Goal: a minimum direct gap of 2.79 eV, within 0.07 eV, among 10 crystals that contain lithium. One candidate per run, calculated with LDA in VASP 6.6.1. The structures were relaxed beforehand with r2SCAN.

The mean atomic mass of each candidate is already known:

| candidate | mean atomic mass (u) |
|---|---|
| LiInS2 (I-42d) | 46.5 |
| NaLiY2S4 (Cm) | 42.0 |
| Li2PbF6 (P321) | 37.2 |
| LiGaSe2 (I-42d) | 58.7 |
| Li2TaNbO6 (R-3) | 38.4 |
| Ba2Li2CS (P-6m2) | 55.4 |
| Li2CN2 (I4/mmm) | 10.8 |
| LiNbO3 (R-3) | 29.6 |
| Li2TaNbO6 (R3) | 38.4 |
| LiGaSeS (I2_12_12_1) | 46.9 |

For crystals that contain lithium, the minimum direct gap is mostly smaller where the mean atomic mass is higher, according to earlier results. The next candidate is chosen on this basis.

LiInS2 comes first and gives 2.04 eV. Next, with a lower mean atomic mass: Li2PbF6 (37.2 u), giving 3.39 eV. A straight line through the last two results puts the target at a mean atomic mass of about 41.3 u. Of the remaining candidates, NaLiY2S4 comes nearest (42.0 u) and gives 1.71 eV. This is too low, so the next candidate has a lower mean atomic mass: Li2TaNbO6 (R-3), with 38.4 u. It gives 2.82 eV. With this crystal the target 2.79 eV is met, and the search ends after four runs.